Finding the pressure that gives CuAgCl2 (P-4m2) a chosen maximum zone-centre phonon frequency without LO shift

For CuAgCl2 (P-4m2), the maximum zone-centre phonon frequency without LO shift depends on the pressure. The search seeks a maximum zone-centre phonon frequency without LO shift of 249.49 cm⁻¹, within 2.00 cm⁻¹. The calculations use VASP with PBEsol. The possible settings are 0, 1, 2, 3 and 4 GPa. Values between them were not calculated.

The search starts at 0 GPa. This gives 240.28 cm⁻¹. A result that is too low at an extreme setting leaves settings on one side only. The search therefore continued with 2 GPa. This run gave 258.71 cm⁻¹. The last two runs define a straight line. It meets the target at about 1.0 GPa. The next run is at 1 GPa, the nearest setting. The result is 249.90 cm⁻¹. This is close enough to the target. The search took three runs in all.